Finding the strain along [001] under uniaxial stress that gives ZrTiSi3Ge (C2) a chosen mean nearest-neighbour distance

At which strain along [001] under uniaxial stress does the mean nearest-neighbour distance of ZrTiSi3Ge (C2) reach 2.601 Å, within 0.002 Å? Calculations with LDA in CP2K answer this. Calculations are available only at 0, +1.2, +2.4 and +3.6 %.

The first run, at +3.6 %, gives 2.621 Å.

The value so far is too high. Since stretching a crystal usually moves its atoms apart, the next setting is +2.4 %, which gives 2.613 Å.

The step was in the right direction but too short. Going on to +1.2 % gives 2.602 Å.

The result is within the tolerance, and no further run is needed.